The goal: among 11 point defects in crystals that contain tin, find a maximum gap near the Fermi level of 1.253 eV. Within 0.070 eV is fine. The maximum gap near the Fermi level comes from GFN1-xTB, run in tblite 0.8.0, candidate by candidate. Earlier calculations gave the distance to the site's neighbours for every candidate. The table lists them.

\begin{tabular}{lrrr}
\hline
candidate & crystal structure & defect & mean distance to neighbours (Å) \\
\hline
Si7SnC8 & F-43m & Al-doped, cell of 32 atoms & 2.10 \\
Si6SnC7 & R3m & 4.76\% N & 1.95 \\
Si7Ge8Sn & Cm & Al-doped, cell of 32 atoms & 2.49 \\
Si5Ge6Sn & C2 & Sb-doped, cell of 48 atoms & 2.67 \\
Si3Ge6Sn & Cm & P-doped, cell of 30 atoms & 2.43 \\
Si3SnC4 & P3m1 & Ge-doped, cell of 32 atoms & 2.00 \\
Si4Ge5Sn & Imm2 & P-doped, cell of 30 atoms & 2.40 \\
Si4SnC5 & R3m & As-doped, cell of 40 atoms & 2.28 \\
Si5SnN8 & Pm & 12.5\% O & 1.68 \\
Si5SnC6 & P31m & P-doped, cell of 36 atoms & 2.23 \\
Si11Sn & Cm & As-doped, cell of 36 atoms & 2.57 \\
\hline
\end{tabular}

Here is a useful trend. Among point defects in crystals that contain tin, when the distance to the site's neighbours is larger, the maximum gap near the Fermi level is mostly smaller. Earlier results show this. We follow it.

Start with Al-doped Si7SnC8. It comes out at 1.897 eV.

Too high. So next we want a larger distance to the site's neighbours. That's As-doped Si4SnC5, at 2.28 Å. It gives 1.258 eV.

This crystal fits. The search ends here.